# Finding the strain along [11-20] under uniaxial stress that gives SiGe (wurtzite) its wanted mean nearest-neighbour distance

The aim is to find the strain along [11-20] under uniaxial stress at which SiGe (wurtzite) attains a mean nearest-neighbour distance of 2.373 Å, to within 0.001 Å. Calculations with PBEsol in VASP 6.6.1 provide the answer. Only the settings -2.4, -1.2, 0, +1.2 and +2.4 % enter the calculations, so the answer must come from among them.

We begin at 0 % and obtain 2.393 Å.

The current result is too high, and stretching a crystal usually moves its atoms apart. The next run therefore uses -2.4 % and yields 2.373 Å.

This is within the tolerance of the target value, so the search ends.